**Screening crystals of space group P1 that contain sulfur for a target density**

In this exercise we look among 11 crystals of space group P1 that contain sulfur for one with a density of 4.115 g/cm³, within 0.100 g/cm³. The density is calculated for one candidate at a time with PBE+D3(BJ) in GPAW.

For each candidate we already know the mean atomic mass, as listed below.

| candidate | mean atomic mass (u) |
|---|---|
| SnSeS | 76.6 |
| SeS | 55.5 |
| Mo3Se2S4 | 63.8 |
| Se8S | 73.8 |
| NbWMoS6 | 62.8 |
| ZrSn3Se3S5 | 70.4 |
| Si2Se3S | 54.2 |
| ZnCdAsPS6 | 47.6 |
| Se5S4 | 58.1 |
| TaNbW2S8 | 74.8 |
| Se2S7 | 42.5 |

We can guide the search with a trend seen in earlier results for crystals of space group P1 that contain sulfur: where the mean atomic mass is higher, the density is mostly higher as well.

Our first choice is NbWMoS6. Its density is 5.978 g/cm³. Since we are above the target, the next candidate should have a lower mean atomic mass. We choose Se2S7, whose mean atomic mass is 42.5 u, and get 3.016 g/cm³. From the last two results, a linear estimate gives a mean atomic mass of roughly 50.0 u. Among the candidates left, ZnCdAsPS6 is nearest with 47.6 u. The result is 3.769 g/cm³. The result lies below the target. Following the rule of thumb, we pick a crystal whose mean atomic mass is higher, namely Si2Se3S (54.2 u), and obtain 3.439 g/cm³. Against our expectation, the result for Si2Se3S moved away from the target, a reminder that the mean atomic mass is only a rough guide. The search continues. Since we are below the target, the next candidate should have a higher mean atomic mass. We choose Se5S4, whose mean atomic mass is 58.1 u, and get 4.092 g/cm³. With this result the search is over, because this crystal is the one being sought.